Identifying a crystal with a prescribed surface energy among films with (11-20) faces

Calculations with r2SCAN in the unnamed code are used to find, among 8 films with (11-20) faces, a crystal with a surface energy of 0.361 J/m², within 0.070 J/m². The candidates are treated one at a time. Earlier calculations provide the mean nearest-neighbour distance for every candidate. These values are collected below.

```json
[
  {"candidate": "WN(11-20)", "crystal structure": "WC type", "film": "7.2 Å", "mean nearest-neighbour distance (Å)": 2.1302},
  {"candidate": "ZrZnN2(11-20)", "crystal structure": "P3m1", "film": "4.9 Å", "mean nearest-neighbour distance (Å)": 1.9347},
  {"candidate": "ScIn3C3(11-20)", "crystal structure": "P-6m2", "film": "7.6 Å", "mean nearest-neighbour distance (Å)": 2.0814},
  {"candidate": "WMoSi2C4(11-20)", "crystal structure": "P3m1", "film": "7.7 Å", "mean nearest-neighbour distance (Å)": 1.8821},
  {"candidate": "Al3Cu2(11-20)", "crystal structure": "P-3m1", "film": "4.1 Å", "mean nearest-neighbour distance (Å)": 2.4846},
  {"candidate": "Al3SbAs2(11-20)", "crystal structure": "P3m1", "film": "10.3 Å", "mean nearest-neighbour distance (Å)": 2.4745},
  {"candidate": "CsIBr2(11-20)", "crystal structure": "R-3m", "film": "12.8 Å", "mean nearest-neighbour distance (Å)": 2.9781},
  {"candidate": "Mg2CdHgTe4(11-20)", "crystal structure": "P3m1", "film": "6.9 Å", "mean nearest-neighbour distance (Å)": 2.7598}
]
```

Earlier results for films with (11-20) faces show that those with a larger mean nearest-neighbour distance mostly have a lower surface energy. This tendency guides the choice of candidates here.

For ScIn3C3(11-20), the first crystal considered, the surface energy comes out as -0.188 J/m².

Since the result falls short of the target, the next candidate is chosen with a smaller mean nearest-neighbour distance. This is WMoSi2C4(11-20), with a mean nearest-neighbour distance of 1.8821 Å, and its calculation yields 2.120 J/m².

To lower the result, a candidate with a larger mean nearest-neighbour distance is selected, namely ZrZnN2(11-20) (1.9347 Å). It yields 1.692 J/m².

After three runs, the search ends without a match. The results so far, read together with the rule that guided the search, place the wanted crystal at a mean nearest-neighbour distance between 1.9347 Å and 2.0814 Å. However, none of the remaining candidates falls within this interval. The closest result was that of ScIn3C3(11-20), at -0.188 J/m², against a target of 0.361 J/m².